## Data on crystals that contain gallium: selection by onset of strong absorption

Sought: a crystal among 11 crystals that contain gallium whose onset of strong absorption is 2.73 eV, within 0.04 eV. The onset of strong absorption is obtained with PBEsol in VASP, for one candidate at a time.

For each candidate, the band gap had already been calculated. These values are collected in the table below.

```
candidate     structure  band gap (eV)
Sc3Ga5N8          I-4m2            2.1
AlGa4In3N8           Pm            0.8
Sc3GaN4           P-43m            1.9
AlGaCu2Se4          I-4            0.5
AlGaTeS2           Imm2            1.9
Mg4GaInAg2S8       Amm2            1.8
Ga3InS6              P1            1.8
InGaZnO4            R3m            1.2
Ga2TeS2          I4_1md            2.0
ScGa3N4           P-43m            2.4
Li2AlGaSe4          I-4            2.5
```

Among crystals that contain gallium, a larger band gap has mostly been found together with a higher onset of strong absorption in earlier results, and the selection was guided accordingly.

Li2AlGaSe4 is calculated first. An onset of strong absorption of 3.09 eV is obtained. With the result too high, Sc3Ga5N8 is taken next, as its band gap of 2.1 eV is smaller. It gives 3.50 eV. The result for Sc3Ga5N8 does not follow the rule of thumb and lies further from the target. Other factors besides the band gap evidently play a part. The search continues. Since the value is too high, a candidate with a smaller band gap is chosen. AlGa4In3N8 (0.8 eV) gives 2.74 eV. The target of 2.73 eV is matched within the tolerance by this crystal, and the search was closed after three runs.